For Ga5InAs3P3 (P3m1), the pressure is varied until the band gap is within 0.02 eV of 0.48 eV. All runs use WC in FLEUR. Input structures: relaxed with PBE. The permitted settings are 0, 1.5, 3 and 4.5 GPa. No other values can be requested.

The first run, at 0 GPa, gives 0.34 eV. After the first run, at a boundary setting, the value fell short of the target. The search continues on the one remaining side with 3 GPa, which yields 0.61 eV. A straight line through the last two runs reaches the target at about 1.6 GPa. The nearest available setting is 1.5 GPa, which gives 0.48 eV. This is within the tolerance, and the search ends.

The following table lists every run described above, in order of execution.

```
pressure (GPa),band gap (eV)
0,0.34
3,0.61
1.5,0.48
```